**Control of the volume per atom of Si2GeC (Pm) by way of the biaxial strain in the (001) plane**

The task is to determine the biaxial strain in the (001) plane that brings the volume per atom of Si2GeC (Pm) to 14.462 Å³ ± 0.030 Å³, by calculations with PET-MAD-S 1.6 in UPET 0.3.1. Results can be obtained at -2.25, -1.5, -0.75 and 0 %, but not at intermediate settings.

The search begins at 0 %, which gives 14.817 Å³. The current result is too high, and stretching a crystal usually gives it more volume. This points to -0.75 % as the next setting. The run there gives 14.639 Å³. A straight line through the last two runs reaches the target at about -1.50 %. The nearest available setting is -1.5 %, which gives 14.466 Å³. This is within the tolerance, and the search ends.